At which pressure does the maximum atomic spin moment of Ta2CoRu (P4/mmm) equal 1.143 μB, within 0.005 μB? Calculations with WC in FLEUR settle it. The structures used here come from an earlier relaxation with PBEsol. Only 0, 4, 8 and 12 GPa can be used. Other settings are not available for runs.

The opening run uses 0 GPa. It yields 1.173 μB. Run one sat at the edge of the available settings. It came out too high. The remaining candidates all lie on one side. Next is 4 GPa. Its value is 1.142 μB.

That is close enough to 1.143 μB. No further runs are needed. Interpolated between the runs, the value would be exactly 1.143 μB at about 3.87 GPa.